This search seeks the pressure at which the density of ZrTi2TaSi4 (Pmmm) equals 6.85 g/cm³ within 0.02 g/cm³, computed with PBEsol in VASP 6.6.1. The accessible settings are restricted to 0, 2, 4, 6 and 8 GPa.

At 0 GPa, the result is 6.50 g/cm³. Because pressure raises the density, a value that is too low points to 2 GPa. It gives 6.59 g/cm³.

The linear estimate is about 7.8 GPa. Its nearest available setting, 8 GPa, returns 6.84 g/cm³. This meets the target of 6.85 g/cm³ within tolerance, ending the search after three runs.